At which biaxial strain in the (0001) plane does the Fermi velocity of TiSe2 (CdI2 type) reach 4.746 ×10⁵ m/s, within 0.050 ×10⁵ m/s? Calculations with PBE+D3(BJ) in VASP answer this. Runs are possible only at -3.6, -2.4, -1.2 and 0 %.

The search starts at 0 %. The result is 4.185 ×10⁵ m/s.

At the extreme setting of the first run, the value is too low. This leaves settings on one side only. The search moves to −2.4 %. It gives 4.641 ×10⁵ m/s.

The result is still short of the target, though it moved the right way. The next run, at −3.6 %, gives 4.892 ×10⁵ m/s.

No setting meets the target. The target 4.746 ×10⁵ m/s falls between the results for −3.6 % and −2.4 %, which are neighbours. Both miss the tolerance. The nearer one is −2.4 %, at 4.641 ×10⁵ m/s. Linear interpolation gives about −2.9 %.